### A crystal with a target formation energy from a set of crystals that contain titanium

Target: a formation energy of -0.5347 eV/atom, within 0.0200 eV/atom, among 12 crystals that contain titanium. Each candidate is calculated in turn with PET-OMat-S in UPET 0.3.1.

From earlier calculations, the candidates have the following mean nearest-neighbour distances.

\begin{tabular}{lrr}
\hline
candidate & structure & mean nearest-neighbour distance (Å) \\
\hline
TiTa3Ru4 & Cmmm & 2.689 \\
TiVC2 & P4/mmm & 2.118 \\
Ti4Al4NiCu3 & Pm & 2.540 \\
TiAl3Cu & P3m1 & 2.586 \\
TiTa2Al9 & Fmmm & 2.706 \\
TiCoRuMo & Pmmm & 2.643 \\
Hf2TiCN2 & Imm2 & 2.218 \\
Ti2CoCuSn2 & P3m1 & 2.589 \\
TiCoNi2Si4 & Pm & 2.350 \\
TiCuW & P4/nmm & 2.644 \\
ZrTi7Si8 & Amm2 & 2.606 \\
Zr4Ti4Cu3Ag & I4mm & 2.773 \\
\hline
\end{tabular}

The choice is guided by earlier results for crystals that contain titanium: where the mean nearest-neighbour distance is larger, the formation energy is mostly higher as well.

The search begins with TiTa2Al9, at -0.3481 eV/atom. The value is above the target. A candidate with a smaller mean nearest-neighbour distance, ZrTi7Si8 at 2.606 Å, gives -0.5356 eV/atom. With the target of -0.5347 eV/atom met within tolerance, this crystal ends the search. In total, two runs were made.